The aim is to find the pressure at which LiZnP (half-Heusler) has a minimum direct gap of 2.4 eV, within 0.1 eV. Each run is a PBEsol calculation in Quantum ESPRESSO. A run can be set up at 0, 3, 6 and 12 GPa, but not at any other setting.

The first setting is 0 GPa, and it gives 1.7 eV.
The first result, from a setting at the edge of the range, falls short of the target. What is left lies on one side of that setting. The run with 3 GPa follows, and its result is 1.9 eV.
A linear estimate from the last two runs points to about 10.5 GPa. The closest setting on offer is 12 GPa. It gives 2.4 eV.
This result is close enough to the target, so no further run is needed.